# Finding the biaxial strain in the (001) plane that gives Bi2Sb2Te3Se3 (Cm) a target density

I look for the biaxial strain in the (001) plane at which the density of Bi2Sb2Te3Se3 (Cm) comes to 7.08 g/cm³, within 0.02 g/cm³, using PET-MAD-S 1.6+D3(BJ) in UPET 0.3.1. Only the settings -3, -1.5, 0, +1.5 and +3 % can be calculated here.

I start at 0 %, which gives 6.88 g/cm³. The value so far is too low. Since stretching a crystal usually lowers its density, I moved to -3 %, which gave 7.09 g/cm³. That is close enough to the target of 7.08 g/cm³, and the search ends here.